The aim is to find the biaxial strain in the (0001) plane at which the mean nearest-neighbour distance of GeBi2Sb2Te7 (P3m1) reaches 3.0244 Å, within 0.0030 Å. This is determined by calculations with rev-vdW-DF2 in VASP. No settings other than -3, -1.5, 0, +1.5 and +3 % are accessible to calculation.

The first run, at 0 %, gives 3.0548 Å. At this stage the result was too high. It is known that stretching a crystal usually moves its atoms apart. Accordingly, the search moved to −1.5 %, where the calculated value was 3.0391 Å. A straight line through the last two runs reaches the target at about −2.9 %. The nearest available setting, −3 %, gives 3.0240 Å. This satisfies the tolerance. In total the search comprised three runs.